This experiment determines, with PET-OMat-S in UPET 0.3.1, the share of V replaced by Zn at which ZrV2 (cubic Laves) has a formation energy within 0.02 eV/atom of 0.05 eV/atom. The protocol allows calculations at 0, 25, 50, 75 and 100 % and at no intermediate or further settings.

Run 1, at 25 %, gives −0.03 eV/atom. With the result below the target and only one point available, a probe at 50 % follows and yields −0.10 eV/atom.

The step went the wrong way, so the next run is at 0 %, on the other side. It gives 0.04 eV/atom. With this result inside the tolerance, the search is concluded.